We search 12 crystals that contain cadmium for one with a density of states near the Fermi level of 0.48 states/eV per atom, allowing 0.01 states/eV per atom either way. Each candidate is calculated on its own, with r2SCAN in the unnamed plane-wave code. A different method, PBE, was used earlier to relax the crystal structures. The mean atomic mass is already known for every candidate. Here it is:

```
candidate,structure,mean atomic mass (u)
Cd2Bi,Fmmm,145
MgCd2CuO4,P3m1,47
CsYCd8,C2/m,112
HfCdCu2O4,P-3m1,60
CrCd2FePt2,R3m,120
CdRuSbP,R3m,92
Cd2Bi,P6/mmm,145
CdSnTe3,R3m,123
CdCu2SnO4,P-3m1,53
MgCd2GeO4,P3m1,48
Mn3CdTe4,P-3m1,98
CdRuAsP,R3m,80
```

For crystals that contain cadmium, a higher mean atomic mass mostly goes with a higher density of states near the Fermi level, as earlier results show. That helps us decide which candidate to try.

Our first candidate, HfCdCu2O4, gives 0.36 states/eV per atom. That is too low, so next we try a crystal with a higher mean atomic mass: CdRuSbP, whose mean atomic mass is 92 u. It gives 0.48 states/eV per atom. This crystal meets the target of 0.48 states/eV per atom, so no more candidates need to be checked. In total the search took two runs.